We want to find the biaxial strain in the (110) plane at which ZrV2H4 (I4_1/a) has a density of 5.508 g/cm³, allowing 0.010 g/cm³ either way. Each run is a calculation with PBE in GPAW. Runs are available at 0, +1.2, +2.4 and +3.6 % and at no other settings.

The first run, at +3.6 %, gives 5.371 g/cm³. It helps to recall that stretching a crystal usually lowers its density. With the value too low, this points us toward +1.2 %, which gives 5.508 g/cm³. We are now close enough to the target of 5.508 g/cm³, and the search is complete after two runs.